# Screening films that contain molybdenum by density of states near the Fermi level

Using the unnamed code at the r2SCAN level, we looked for a crystal among 10 films that contain molybdenum whose density of states near the Fermi level is 0.85 states/eV per atom, within 0.02 states/eV per atom, one calculation at a time. From earlier calculations, the candidates have the following mean nearest-neighbour distances:

| candidate | crystal structure | film | mean nearest-neighbour distance (Å) |
|---|---|---|---|
| Al3Ru4Mo(100) | I4/mmm | 10.6 Å | 2.558 |
| Ta10CoPtMo8(110) | – | 9 Å, Pt at the surface | 2.678 |
| Ta3WMo2(101) | P4/mmm | 12.1 Å | 2.712 |
| Ru3Mo(0001) | P6_3/mmc | 10.7 Å | 2.588 |
| Ta4WMo5(110) | P4/mmm | 4.5 Å | 2.630 |
| WMo2C3(11-20) | P-6m2 | 5.8 Å | 2.088 |
| MoSiGe(110) | I4mm | 6.9 Å | 2.564 |
| RuMo(11-20) | WC type | 6.8 Å | 2.582 |
| W2MoSi4Ge2(100) | Fmm2 | 9.2 Å | 2.537 |
| WMo5(100) | P2/m | 8.1 Å | 2.573 |

For films that contain molybdenum, earlier results show that a larger mean nearest-neighbour distance mostly goes with a higher density of states near the Fermi level. The choice of candidate follows this. We began with WMo2C3(11-20), which gives 0.53 states/eV per atom. The value is too low, so the next candidate, W2MoSi4Ge2(100), has a larger mean nearest-neighbour distance (2.537 Å). It yields 0.52 states/eV per atom. With W2MoSi4Ge2(100) the result drifted away from the target, against expectation from the mean nearest-neighbour distance. So the mean nearest-neighbour distance is not all that counts, and we went on. Since the value falls short, we chose Ta3WMo2(101), with a larger mean nearest-neighbour distance of 2.712 Å, and obtained 0.85 states/eV per atom. This crystal matches the target of 0.85 states/eV per atom, and the search stops.